To find a crystal among 8 crystals of space group R3 whose density equals 5.423 g/cm³ within 0.100 g/cm³, we calculated the density candidate by candidate using PBEsol in VASP 6.6.1. As a guide to the search, the table below lists the mean atomic mass of each candidate, which is already known.

| candidate | mean atomic mass (u) |
|---|---|
| MnCoSn2O6 | 44.73 |
| ScFeBiSbO6 | 52.75 |
| TiMnAl2O6 | 25.28 |
| IrRu3Ge4 | 98.24 |
| ScAl2Ga5O12 | 31.98 |
| La5LuO9 | 67.57 |
| Ti2Al9NiPt3 | 65.50 |
| ScGa2InS6 | 49.16 |

Among crystals of space group R3, earlier results indicate that a higher mean atomic mass is mostly accompanied by a higher density. This relation was used to select the next candidate.

For the first candidate, MnCoSn2O6, we obtain a density of 6.432 g/cm³.

This is above the target, so we turned to a crystal with a lower mean atomic mass, namely ScAl2Ga5O12 (31.98 u), which gives 5.488 g/cm³.

This crystal is therefore the one sought, and the search ended after two runs.